Change in volume per atom of ThAu2 (P6/mmm) as a function of pressure

This search finds the pressure that brings the change in volume per atom of ThAu2 (P6/mmm) to -3.533 %, with a tolerance of 0.200 %. All runs were done with PBEsol in the unnamed code. Keep in mind that the calculations are available at 1.5, 3, 4.5 and 6 GPa and at no other settings.

At 3 GPa, the result is -2.403 %.

Since the value is too high and one run says nothing about direction, we add a run at 4.5 GPa, which yields -3.505 %.

This is acceptably close to the target of -3.533 %, so the search is complete.